To find which of 9 crystals that contain vanadium reaches a density of 7.82 g/cm³ within 0.20 g/cm³, calculations with PET-OMat-S in UPET are made candidate by candidate.

Listed below is the mean atomic mass of every candidate, which is known in advance.

```
candidate        mean atomic mass (u)
ZrTi4V2N7 (R3m)                    34
V5SnN6 (C2/m)                      38
V6SiGe (Pm-3)                      51
Na4VO4 (I-4)                       23
TiTaV2C4 (C2/m)                    47
SrVN2 (P2_1/c)                     42
Nb4VRuN6 (P3m1)                    51
Hf2TiVN4 (Cmmm)                    64
Hf2VC3 (I4/mmm)                    74
```

Among crystals that contain vanadium, a higher mean atomic mass has mostly gone with a higher density in earlier results, and this guides the search. For V5SnN6, the first candidate, the result is 6.61 g/cm³. Since the result is too low, the next candidate has a higher mean atomic mass. This is TiTaV2C4, at 47 u, and it gives 7.96 g/cm³. Since this is within the tolerance of the target value, this crystal is the one that was looked for, found after two runs.